## Locating a crystal with a set band gap among crystals that contain germanium

Sought: one of 10 crystals that contain germanium with a band gap of 1.18 eV, within 0.10 eV. Candidates are calculated one at a time with GAM in VASP. The crystal structures had been relaxed with r2SCAN before these calculations.

The mean atomic mass of each candidate is already known:

```
candidate             mean atomic mass (u)
Ge3SnO8 (Immm)                       38.72
HfCo4Ge6 (I-42m)                     77.27
Cu2GeTe3 (Imm2)                      97.09
Cu2HgGeTe4 (I-42m)                  113.84
GeO2 (rutile)                        34.88
HfSi3Ge2N8 (Cc)                      37.15
Si3Ge2SnN8 (Cc)                      32.88
MnCu4HgGe2Te8 (Amm2)                104.74
GeSn3O8 (Immm)                       46.40
GeSnO4 (I4_1md)                      42.56
```

For crystals that contain germanium, earlier results link a higher mean atomic mass to a smaller band gap in most cases. The choice follows this rule.

First candidate: Si3Ge2SnN8. Its band gap comes out as 2.96 eV. Too high. Next is a crystal with a higher mean atomic mass: HfCo4Ge6, at 77.27 u. It gives 0.00 eV. The value lies below the target, so GeSn3O8 is chosen for its lower mean atomic mass, 46.40 u. It yields 1.22 eV. This meets the target within the tolerance, so the search ends here with this crystal.